For Ga2InBi2P (I-4m2), the biaxial strain in the (001) plane is varied until the calculated strain normal to the plane equals 1.87 % within 0.30 %. All runs use PBEsol in VASP 6.6.1. Calculations are available only at the following settings: -3, -1.5, +1.5 and +3 %.

An initial run is made at +3 % and gives -3.36 %.

With the result too low, the next setting is chosen on the side indicated by physics: a crystal that is stretched in a plane usually gets thinner across it. The run at -1.5 % returns 1.67 %.

This satisfies the tolerance, and the search is concluded.